Searching crystals that contain antimony for a chosen transverse speed of sound

Here the goal is a transverse speed of sound of 2.116 km/s, to within 0.060 km/s, and the candidates are 15 crystals that contain antimony. Using PBEsol in VASP, we calculate them one at a time.

The table below collects the mean nearest-neighbour distance of each candidate, taken from earlier calculations.

```
candidate,mean nearest-neighbour distance (Å)
Be2SiSnSb2As2 (P1),2.359
Al3BiSbAs (P3m1),2.584
Al3GaSb2As2 (Pmm2),2.527
Ga3In2Sb5 (I-4m2),2.706
Al2GaSbP2 (Cm),2.409
Al8SbAs7 (Pmm2),2.470
Al2Ga2SbAs3 (Pmm2),2.482
BiSbTe2Se (C2),2.826
GaIn2Sb2P (I-4m2),2.620
Cu3SbTe4 (I-42m),2.573
In2SbP (R-3m),2.810
Ga6Sb2AsP3 (P3m1),2.417
MnPtSb (half-Heusler),2.659
LiSbS2 (P-3m1),2.701
In2BSb2As (I-4m2),2.501
```

For crystals that contain antimony, earlier results show that mean nearest-neighbour distance and transverse speed of sound tend to move in opposite directions: a larger mean nearest-neighbour distance mostly means a lower transverse speed of sound. We use this to pick the next candidate.

We start with LiSbS2, which comes out at 2.525 km/s.

The result is above the target, so we turn to a crystal with a larger mean nearest-neighbour distance, namely In2SbP (2.810 Å), which gives 1.823 km/s.

The value lies below the target. A crystal with a smaller mean nearest-neighbour distance should help, so Ga3In2Sb5 (2.706 Å) is next, giving 2.119 km/s.

This crystal fits the target of 2.116 km/s, and the search ends here.